### Search among crystals that contain tellurium for a crystal with the wanted density

Candidates come from a set of 15 crystals that contain tellurium, and MACE-MPA-0 calculations in MACE give the density of each in turn until one reaches 4.137 g/cm³, within 0.200 g/cm³.

For all candidates, the mean atomic mass is available beforehand, as listed below.

| candidate | structure | mean atomic mass (u) |
|---|---|---|
| Ta3SnTe6 | P6_3/mcm | 142.7 |
| Mg2TeS | R3m | 52.1 |
| Pb5TeSe2S2 | R-3m | 138.6 |
| MgHgTe2 | P6_3mc | 120.0 |
| Ca2MgTe3 | Cc | 81.2 |
| Cd2BiPTe6 | P31m | 123.0 |
| Zr2InMo2Te8 | Imm2 | 116.2 |
| Pt4TeS7 | R3m | 94.4 |
| NaPTeSe | P3m1 | 65.1 |
| Sn2Pb2Te2SeS | Pm | 127.3 |
| Zn2TeS | P4/mmm | 72.6 |
| Y4TeSeO4 | Cmmm | 62.6 |
| VTe2 | Pa-3 | 102.0 |
| Ga2TeSe | Ima2 | 86.5 |
| Tl2TeI6 | Fm-3m | 144.2 |

Among crystals that contain tellurium, a higher mean atomic mass mostly goes with a higher density, according to earlier results. The search uses this to choose among the candidates.

For the first candidate, Zr2InMo2Te8, the calculation yields a density of 6.709 g/cm³. This is too high, so the next candidate has a lower mean atomic mass: NaPTeSe, at 65.1 u. It gives 3.442 g/cm³. From a straight line through the two latest points, the target lies at a mean atomic mass of about 76.0 u. Among the rest, Zn2TeS with 72.6 u is closest. It returns 5.912 g/cm³. No untried candidate has mean atomic mass between 65.1 u and 72.6 u, which is where the results and the search rule place the wanted crystal. The search therefore ends here. The closest value comes from NaPTeSe, with 3.442 g/cm³.